Using PBEsol in Quantum ESPRESSO, runs at several settings of the share of Cu replaced by Au are made until the formation energy of ScCuSi (P-62m) lies within 0.0070 eV/atom of -0.7907 eV/atom. Calculations are available only at 0, 33.3, 66.7 and 100 %.

At 0 %, the first run yields -0.7272 eV/atom.
With the extreme setting already giving too high a value, only settings in one direction are left to test. Next is 66.7 %, with a result of -0.8058 eV/atom.
The runs at 0 % and 66.7 % lie on either side of the target. At 33.3 %, between them, the value is -0.7692 eV/atom.
None of the available settings gives a result within the tolerance. The target -0.7907 eV/atom lies between the results of the neighbours 33.3 % and 66.7 %. The closer one is 66.7 %, at -0.8058 eV/atom. A linear estimate places the target at about 53 %.